The shear strain between [1-100] and [11-20] at which GaMo2C (P6_3/mmc) reaches the wanted mean nearest-neighbour distance

Our aim was to tune the shear strain between [1-100] and [11-20] until the mean nearest-neighbour distance of GaMo2C (P6_3/mmc) came within 0.001 Å of 2.252 Å. All runs were done in GPAW 26.7.0 with PBEsol. Only the settings 0, +2.25, +4.5 and +6.75 % were possible for the runs.

At 0 %, the result is 2.261 Å. The value from the first run, at the extreme setting, was too high. With only one direction left to go, we moved on to +2.25 %. This run gave 2.252 Å. This is close enough to 2.252 Å, and we are done after two runs.